The maximum zone-centre phonon frequency without LO shift should be 1022 cm⁻¹, within 30 cm⁻¹. Candidates: 15 crystals of space group Imm2, calculated in turn with PET-MAD-S 1.6+D3(BJ) in UPET 0.3.1.

Candidates with their known mean atomic mass:

| candidate | mean atomic mass (u) |
|---|---|
| GaB3N4 | 20 |
| TaNbN2 | 75 |
| W2TeSe3 | 122 |
| Zn5TeSeS3 | 63 |
| TaNbBi2 | 173 |
| In5As3P2 | 86 |
| Mo2TeSe3 | 93 |
| YScInN3 | 48 |
| Cd4HgTe4Se | 124 |
| Zn5Hg2Te6Se | 112 |
| NbReMo2S8 | 61 |
| Si2PbC3 | 50 |
| In3AsP2 | 80 |
| Mg4HgTe5 | 94 |
| AlB7As8 | 44 |

For crystals of space group Imm2, earlier results link mean atomic mass and maximum zone-centre phonon frequency without LO shift: where the mean atomic mass is higher, the maximum zone-centre phonon frequency without LO shift is mostly lower. This sets the order of the search.

First candidate: TaNbBi2, maximum zone-centre phonon frequency without LO shift 238 cm⁻¹. Below target. Next is Mg4HgTe5, with a lower mean atomic mass of 94 u: 283 cm⁻¹. Too low, so a crystal with a lower mean atomic mass is next: GaB3N4 (mean atomic mass 20 u). It gives 1595 cm⁻¹. A straight line through the last two results puts the target at a mean atomic mass of about 52 u. Nearest remaining: Si2PbC3 (50 u), which gives 864 cm⁻¹. From the last two results on a straight line, the target lies at about 44 u in mean atomic mass. The run on AlB7As8 (44 u) gives 1006 cm⁻¹. This crystal is the one that was looked for, and the search ends.